## Target formation energy among crystals that contain tellurium

This record asks which of 9 crystals that contain tellurium has a formation energy of −0.2763 eV/atom, to within 0.0200 eV/atom. The formation energy is calculated for one candidate at a time with PBE in CP2K 2026.2.

Previous calculations supply the mean nearest-neighbour distance of each candidate, shown in the table that follows.

| candidate | mean nearest-neighbour distance (Å) |
|---|---|
| PbBi2Te2S2 (I-4m2) | 2.9652 |
| Mn2TeSe (R3m) | 2.6271 |
| Mn2TeS (R-3m) | 2.6702 |
| ScAuTeS (R3m) | 2.5300 |
| Hg5Te4S (I4/mmm) | 2.9060 |
| Pd4Te7S (R3) | 2.7261 |
| Cd2Hg2Te3Se (Pmm2) | 2.7991 |
| ZrSnTeS3 (P2) | 2.4934 |
| AgInTe2 (I-42d) | 2.8310 |

Earlier work on crystals that contain tellurium suggests that their mean nearest-neighbour distances and formation energies mostly rise together, a larger mean nearest-neighbour distance going with a higher formation energy. That guided the selection here.

First candidate: ZrSnTeS3, −0.6680 eV/atom. With the result too low, the next choice is Pd4Te7S, which has a larger mean nearest-neighbour distance (2.7261 Å). The calculation gives −0.2722 eV/atom. This crystal meets the target within the tolerance, and the search finished after two runs.